This search concerns Si3GeC2 (P3m1): which pressure gives a density of 3.84 g/cm³, within 0.01 g/cm³? Each run is a rev-vdW-DF2 calculation in VASP 6.6.1. The settings available for the runs are 0, 2, 4 and 6 GPa, and no others.

The first run, at 2 GPa, gives 3.70 g/cm³. Because pressure raises the density and the current value is too low, the next setting to try is 4 GPa. This yields 3.78 g/cm³.

A straight line through the last two runs reaches the target at about 5.5 GPa. The nearest available setting is 6 GPa, which gives 3.84 g/cm³. This meets the target of 3.84 g/cm³ within the tolerance. The search is complete.

The runs described above are summarized below in the order they were performed.

```
pressure (GPa)  density (g/cm³)
2                          3.70
4                          3.78
6                          3.84
```